Searching crystals of space group R-3m that contain oxygen for a given band gap

There are 11 crystals of space group R-3m that contain oxygen to choose from, and the goal is a band gap of 3.32 eV within 0.10 eV. Candidates are calculated in turn with r2SCAN+D3(BJ) in the unnamed plane-wave code. Here is the volume per atom of each candidate, taken from earlier calculations:

| candidate | volume per atom (Å³) |
|---|---|
| AlAgO2 | 10.880 |
| Mg3Zn2O5 | 9.339 |
| Cs2O | 32.713 |
| ScAgO2 | 13.619 |
| LiScO2 | 12.333 |
| CuScO2 | 12.569 |
| Sc3Zn2GaO8 | 11.376 |
| ScAuO2 | 13.641 |
| ZrO2 | 13.537 |
| ScZn2Ga3O8 | 10.614 |
| SnSb2O4 | 15.708 |

In earlier results for crystals of space group R-3m that contain oxygen, the volume per atom and the band gap mostly move in opposite directions. A larger volume per atom therefore points to a smaller band gap, and that guides the choice.

Starting with Mg3Zn2O5, the calculated band gap is 3.75 eV. To bring the value down, the next candidate has a larger volume per atom: AlAgO2 (10.880 Å³). The result is 1.89 eV. Linearly, the last two results point to a volume per atom near 9.695 Å³. The next candidate is ScZn2Ga3O8, whose volume per atom of 10.614 Å³ is nearest, and it gives 3.31 eV. That result is within the tolerance of the target, so this is the crystal the search was after.